We sought the thickness of a film with (100) faces at which the electron affinity of YSc2InN4 (I4/mmm) reaches 2.826 eV to within 0.004 eV, using PBEsol calculations in VASP. Runs are available at 4.6, 7, 9.3 and 11.6 Å and at no other settings.

The first run was performed at 11.6 Å and gave 2.922 eV. An extreme setting was used for the first run, and its value exceeded the target. The remaining candidates therefore all lay to one side of it. Moving to 7 Å gave 2.815 eV. With the target bracketed by the runs at 7 Å and 11.6 Å, the next point was taken at 9.3 Å, giving 2.824 eV. The search therefore converged at 9.3 Å, with 2.824 eV, after three runs.

All of the runs discussed so far are collected in the following table, in the sequence in which they were performed.

| thickness (Å) | electron affinity (eV) |
|---|---|
| 11.6 | 2.922 |
| 7 | 2.815 |
| 9.3 | 2.824 |